We have 12 crystals that contain phosphorus. We look for one with an elastic constant C12 of 22 GPa, within 4 GPa. Each candidate is calculated separately with r2SCAN, using the unnamed plane-wave code. The table lists the volume per atom for each candidate. These values come from earlier calculations.

| candidate | volume per atom (Å³) |
|---|---|
| B4PN3 (P-43m) | 7.334 |
| Ti2InNi2P (R3m) | 15.385 |
| Al2AsP (P3m1) | 21.688 |
| Al4PN3 (P-43m) | 12.599 |
| GaBP2 (P3m1) | 15.785 |
| Na3P (ReO3 type) | 41.261 |
| Ca4BiPO (I4mm) | 24.388 |
| In4SbAs2P (P3m1) | 29.406 |
| In4As3P (P-43m) | 27.771 |
| GaInP2 (P-4m2) | 22.901 |
| In3Sb2P (I-4m2) | 31.856 |
| Ga4SbAs2P (P-42m) | 23.537 |

Earlier results for crystals that contain phosphorus show that those with a larger volume per atom mostly have a lower elastic constant C12. We use this to choose the next candidate.

The first candidate is B4PN3. Its elastic constant C12 comes out as 137 GPa.

Too high. We move to a larger volume per atom and choose In3Sb2P (31.856 Å³). This gives 24 GPa.

The search ends here, since this crystal is the one we looked for.